Target in-plane stress of MoTeSe (P3m1): search over the biaxial strain in the (0001) plane

We search for the biaxial strain in the (0001) plane that gives MoTeSe (P3m1) an in-plane stress of 2.5 GPa within 0.3 GPa. The in-plane stress is calculated with PBE+D3(BJ) in VASP. Only the settings -1.5, -0.75, +0.75 and +1.5 % are available for calculation.

A first calculation at −1.5 % gives −3.0 GPa. The search has so far given a value that is too low. We used the fact that more stretching needs more tensile stress to choose the next setting. That setting is +0.75 %. The result is 1.4 GPa.

A linear estimate from the last two runs places the target near +1.31 %. The run at +1.5 %, the nearest available setting, gives 2.7 GPa. This result matches the target of 2.5 GPa within the tolerance. The search ends here, after three runs.